The task is to find, among 10 sheets that contain selenium, one whose electron affinity is 4.08 eV within 0.05 eV. The electron affinity comes from PBEsol calculations in GPAW 26.7.0, run for one candidate at a time. Before these calculations, the structures had been relaxed with PBE+D3(BJ).

The table lists the band gap for each candidate, as obtained in earlier calculations.

| candidate | form | band gap (eV) |
|---|---|---|
| PtSe2 | 2 layers | 0.2 |
| Al2SeS | single layer | 2.0 |
| WMoSe4 | 2 layers | 1.1 |
| Pt2Se3S | single layer | 0.2 |
| MoSeS | 2 layers | 0.8 |
| HfSeS | parallel, S over S | 0.5 |
| Zr2HfSe6 | 2 layers | 0.2 |
| LiHf2CuSe5 | 2 layers | 0.2 |
| InSe | single layer | 1.6 |
| BiSbTeSe2 | 3 layers | 0.4 |

For sheets that contain selenium, earlier results link a larger band gap to a smaller electron affinity in most cases. This is used to pick the next candidate.

Starting with HfSeS, the calculated electron affinity is 5.22 eV.

The result is above the target, so I moved to a crystal with a larger band gap, namely Al2SeS at 2.0 eV. It gives 4.06 eV.

With this result inside the tolerance, the search is complete after two runs.